Calculations with r2SCAN in the unnamed code are used to locate the share of Se replaced by S at which the density of Pb2TeSe (P4/mmm) equals 7.73 g/cm³ to within 0.02 g/cm³. Runs are available only at 0, 25, 50, 75 and 100 %.

A first calculation at 0 % yields 7.97 g/cm³.
A run at one limit of the range gave a value that is too high. The search can only move inward from there. Next comes 50 %, with a result of 7.82 g/cm³.
A straight line through the last two runs reaches the target at about 80 %. The nearest available setting, 75 %, gives 7.74 g/cm³.
This meets the target of 7.73 g/cm³ within the allowed deviation. No further runs are needed.